# Selecting one of the point defects in crystals that contain tin by its change in volume per atom

The question is which of 11 point defects in crystals that contain tin reaches a change in volume per atom of −1.7 % to within 0.1 %. Candidates are calculated one after another with SG4 in VASP. The table below lists the distance to the site's neighbours of each candidate, taken from earlier calculations.

```
candidate,crystal structure,defect,mean distance to neighbours (Å)
Cu2ZnSnSe4,I-42m,"Hf-doped, cell of 40 atoms",2.53
SrSnO3,Imma,"Ge-doped, cell of 30 atoms",1.94
Ca3SnO,Pm-3m,25% Bi,3.43
ZnSnAs2,I-42d,"Pb-doped, cell of 32 atoms",2.70
ZnHgSn2Sb4,I-4,"In-doped, cell of 32 atoms",2.81
ZnSnO3,R3c,"Ge-doped, cell of 40 atoms",1.95
CdAg2SnSeS3,Cm,8.33% Cl,2.77
Cu2HgSnS4,I-42m,"Ga-doped, cell of 32 atoms",2.29
Au5Sn,R32,"Sc-doped, cell of 24 atoms",2.89
CdAg2SnSe2S2,Fmm2,"Br-doped, cell of 32 atoms",2.89
CuSn,NiAs type,"Al-doped, cell of 32 atoms",2.60
```

Earlier work on point defects in crystals that contain tin shows that a larger distance to the site's neighbours is mostly found together with a larger change in volume per atom, and this is used to direct the search.

1. The calculation of CdAg2SnSeS3 with 8.33% Cl, as first candidate, yields 1.2 %.
2. The result exceeds the target. The next candidate therefore has a smaller distance to the site's neighbours: Ge-doped ZnSnO3 (1.95 Å), which gives −1.9 %.
3. Below target. Next: Ga-doped Cu2HgSnS4, larger distance to the site's neighbours (2.29 Å). Result: −1.7 %.

The crystal sought has thus been found, and the search is complete.